A crystal with a prescribed band gap from among crystals of four elements

Among 10 crystals of four elements, I looked for one with a band gap of 0.51 eV within 0.07 eV, calculating the band gap with HSE06@PBE in GPAW for one candidate at a time. The structures used here had been relaxed with rev-vdW-DF2 in advance. The table below gives the known mean atomic mass of every candidate.

```
candidate   structure  mean atomic mass (u)
WMo3Te6Se2         Pm                   116
Al2B2AsN3        Pmm2                    24
YInGe2Te5        P3m1                   110
NbReW2S8         Pmm2                    75
GaB3P2N2           Cm                    24
WMoCl4O4           Pm                    49
SiAs2TeO8          Pm                    36
GaB3AsN3           Cm                    27
Sn4AsClF4          Cm                    66
YAlB2N4          P3m1                    24
```

For crystals of four elements, previous results indicate that the band gap is mostly smaller when the mean atomic mass is higher. This guided my selection.

The first candidate was YAlB2N4, for which I obtained a band gap of 1.38 eV. Since the result is above the target, the next candidate was WMoCl4O4, with a higher mean atomic mass of 49 u. This gave 3.37 eV. With WMoCl4O4, the value went the wrong way, despite the rule of thumb. I conclude that the mean atomic mass is not all that counts, and I continued with the remaining candidates. Since the result is above the target, the next candidate was YInGe2Te5, with a higher mean atomic mass of 110 u. This gave 0.47 eV. This matches the target of 0.51 eV within the tolerance, so the search ended here after three runs.